I wanted to find out which of 15 crystals that contain germanium had an effective hole mass of 1.79 mₑ, within 0.07 mₑ. The candidates were calculated one at a time with LDA in GPAW. The crystal structures used here had been relaxed beforehand with rev-vdW-DF2. For each candidate, the band gap was known from earlier calculations. The values were as follows.

```json
[
  {"candidate": "MgGeO2 (Pnma)", "band gap (eV)": 1.20},
  {"candidate": "BaGeCl4 (P4/nmm)", "band gap (eV)": 2.77},
  {"candidate": "Ge2SeS (Amm2)", "band gap (eV)": 0.37},
  {"candidate": "GeSnPCl (Pmn2_1)", "band gap (eV)": 0.92},
  {"candidate": "Ge6Sn2SeS7 (Cm)", "band gap (eV)": 0.88},
  {"candidate": "ZnGeO2 (C2/m)", "band gap (eV)": 0.83},
  {"candidate": "Ge4TeSe3 (P4mm)", "band gap (eV)": 0.35},
  {"candidate": "Ge8TeSe5S2 (Pm)", "band gap (eV)": 0.58},
  {"candidate": "Ge2IN (Pmn2_1)", "band gap (eV)": 0.66},
  {"candidate": "ZnGe2Sn3O6 (P4mm)", "band gap (eV)": 1.28},
  {"candidate": "Ge4SeS3 (Pm)", "band gap (eV)": 0.93},
  {"candidate": "GeSnPb2S4 (Pm)", "band gap (eV)": 0.67},
  {"candidate": "MgGeO2 (Cm)", "band gap (eV)": 1.36},
  {"candidate": "Ge7SnTe3Se5 (Pm)", "band gap (eV)": 0.34},
  {"candidate": "YGeSb3Te7 (P3m1)", "band gap (eV)": 0.39}
]
```

Since earlier results for crystals that contain germanium mostly paired a larger band gap with a larger effective hole mass, this was used to decide which candidate to try.

1. The search began with ZnGe2Sn3O6. Its effective hole mass came out as 0.90 mₑ.
2. This was too low, so a crystal with a larger band gap was chosen next: MgGeO2 (Cm), whose band gap was 1.36 eV. It gave 1.81 mₑ.

This met the target: MgGeO2 (Cm) gave 1.81 mₑ, and two runs had been needed in total.